A target density among crystals that contain sulfur

We look for a crystal among 10 crystals that contain sulfur whose density is 7.24 g/cm³, to within 0.20 g/cm³. Each candidate is calculated in turn, using BLYP+D3(BJ) in the unnamed plane-wave code. Below, the candidates are listed with their known mean atomic mass.

\begin{tabular}{lr}
\hline
candidate & mean atomic mass (u) \\
\hline
PbS (P6\_3mc) & 119.63 \\
ZnS (zinc blende) & 48.72 \\
TaS2 (CdI2 type) & 81.69 \\
HgS (rock salt) & 116.33 \\
ZnS (wurtzite) & 48.72 \\
MoS2 (P-3m1) & 53.36 \\
ZrS (rock salt) & 61.64 \\
ZnS (P6\_3mc) & 48.72 \\
BaS (rock salt) & 84.70 \\
TlS (CsCl type) & 118.22 \\
\hline
\end{tabular}

For crystals that contain sulfur, earlier results link the mean atomic mass and the density. Where the mean atomic mass is higher, the density is mostly higher. This guides the selection.

The calculation for ZnS (zinc blende) comes first. It yields 4.15 g/cm³.

Too low, so we move to a higher mean atomic mass. The candidate is BaS, at 84.70 u. The calculation yields 4.34 g/cm³.

The result falls short of the target. So we choose PbS, whose mean atomic mass is higher at 119.63 u. Its result is 7.34 g/cm³.

The tolerance is met by this crystal. The search took three runs in total.